**Finding the biaxial strain in the (0001) plane that sets the strain normal to the plane of Si3SnC4 (P3m1)**

At which biaxial strain in the (0001) plane does the strain normal to the plane of Si3SnC4 (P3m1) reach 0.38 %, within 0.08 %? We answer this with PET-OMAD-S calculations in UPET 0.3.1. We can only run the calculations at -3, -1.5, +1.5 and +3 %.

We start at +3 %. The result is −0.78 %.

So far the result is too low. We know that a crystal that is stretched in a plane usually gets thinner across it. This points to +1.5 %, which gives −0.37 %.

A straight line through the last two runs reaches the target near −1.2 %. The closest available setting is −1.5 %, which gives 0.40 %.

This is within the tolerance, so the search ends.